Task: among 10 crystals of four elements, find one with an effective electron mass of 0.367 mₑ, within 0.030 mₑ. The effective electron mass is calculated one candidate at a time with LDA in CP2K 2026.2. The minimum direct gap of every candidate is known from earlier calculations and listed below.

<table>
<tr><th>candidate</th><th>structure</th><th>minimum direct gap (eV)</th></tr>
<tr><td>Al2GaSb2P</td><td>Cm</td><td>0.88</td></tr>
<tr><td>La2SnPbO6</td><td>R-3</td><td>2.64</td></tr>
<tr><td>Al4SbAs2P</td><td>P-42m</td><td>0.63</td></tr>
<tr><td>CdSiH2O4</td><td>Pm</td><td>2.74</td></tr>
<tr><td>GaB5P3N3</td><td>Amm2</td><td>0.40</td></tr>
<tr><td>Na2TiMoO6</td><td>R3</td><td>1.79</td></tr>
<tr><td>Al5GaAs3P3</td><td>P3m1</td><td>1.51</td></tr>
<tr><td>YAlBN3</td><td>P3m1</td><td>2.32</td></tr>
<tr><td>LaYMgO4</td><td>I4mm</td><td>2.73</td></tr>
<tr><td>YInAg2Te4</td><td>I-4</td><td>1.08</td></tr>
</table>

Earlier results for crystals of four elements show that a larger minimum direct gap mostly goes with a larger effective electron mass. This guides the choice. To begin, GaB5P3N3 was calculated. It gives 0.142 mₑ. Too low. A crystal with a larger minimum direct gap comes next: YInAg2Te4, at 1.08 eV. It gives 0.193 mₑ. To bring the value up, the next candidate has a larger minimum direct gap: Na2TiMoO6 (1.79 eV). It returns 0.826 mₑ. Joining the last two results by a straight line points to a minimum direct gap of roughly 1.28 eV. Al5GaAs3P3 lies nearest with 1.51 eV and yields 0.344 mₑ. With this result, the crystal sought is identified.